The aim is to find which of 12 crystals that contain tin has an effective electron mass of 0.517 mₑ to within 0.020 mₑ. Candidates are taken one at a time and calculated with r2SCAN in the unnamed plane-wave code.

For each candidate, the band gap from earlier calculations is listed here.

```
candidate	structure	band gap (eV)
HfSnO4	P-3m1	3.0
Si3SnO8	C2	4.3
Na2La2Sn3O10	I4/mmm	2.6
GeSn4Te5	I4	0.6
Si2SnC	Pmn2_1	0.5
Ca2HfSnO6	C2/m	4.8
Ge3Sn3N8	Cc	1.6
NaSnP	P6_3mc	0.9
SiGeSnO6	P1	3.7
Zr4NiPd3Sn4	P-43m	0.4
Ti2GeSnO8	Immm	2.0
ZnIn2SnO6	R3	1.9
```

Earlier results suggest a useful rule for crystals that contain tin: those with a larger band gap mostly have a larger effective electron mass. The search followed this rule. Our first candidate, Ge3Sn3N8, gives an effective electron mass of 0.193 mₑ. The last result falls short, so we go to Si3SnO8, where the band gap is larger (4.3 eV). The calculation gives 0.721 mₑ. A straight-line estimate through the latest two results gives a band gap of about 3.3 eV. Of the candidates not yet calculated, HfSnO4 lies nearest, at 3.0 eV, and yields 0.501 mₑ. This is the crystal we were looking for, so the search ends here.